### Finding the pressure that gives BN (P-6m2) a set band gap

At which pressure does BN (P-6m2) reach a band gap of 4.24 eV, within 0.01 eV? rev-vdW-DF2 calculations in VASP answer this. Runs can be made at 0, 1.5, 3 and 6 GPa only.

The first run, at 0 GPa, gives 4.29 eV.

With the extreme setting the value is too high, which leaves settings on one side only. 3 GPa comes next and gives 4.24 eV. This lies within the tolerance. Done after two runs.